### Screening crystals that contain ruthenium for a wanted mean nearest-neighbour distance

Among 15 crystals that contain ruthenium, we search for one with a mean nearest-neighbour distance of 2.646 Å within 0.030 Å, calculating each candidate separately with PET-MAD-S 1.6 in UPET.

The following table gives the known mean atomic mass of each candidate.

```
candidate           mean atomic mass (u)
TiRu3 (Immm)                          88
HfRu3N4 (C2/m)                        67
LaRuC (P4/nmm)                        84
PtRu (WC type)                       148
TiTaAlRu (P4mm)                       89
TaRuN2 (P3m1)                         78
RuP2 (Pnnm)                           54
TaAlRu2 (P4/mmm)                     103
Al4CuRu (R-3m)                        45
RuGe (P2_13)                          87
Zr3VRu3Si2 (P-62m)                    76
NbVRuC (P-6m2)                        64
RuWN2 (P3m1)                          78
TaRu2 (P6_422)                       128
Ru4SiGe3 (R3)                         81
```

The next candidate was chosen using a trend from earlier results for crystals that contain ruthenium: a higher mean atomic mass mostly goes with a larger mean nearest-neighbour distance.

We start with RuWN2, which gives a mean nearest-neighbour distance of 2.049 Å. The result is below the target, so we choose a crystal with a higher mean atomic mass, namely PtRu (148 u). It gives 2.716 Å. Because this is too high, we move to a lower mean atomic mass and calculate TaRu2, whose mean atomic mass is 128 u. This gives 2.629 Å. The result matches the target of 2.646 Å within the tolerance, so this crystal is the one sought.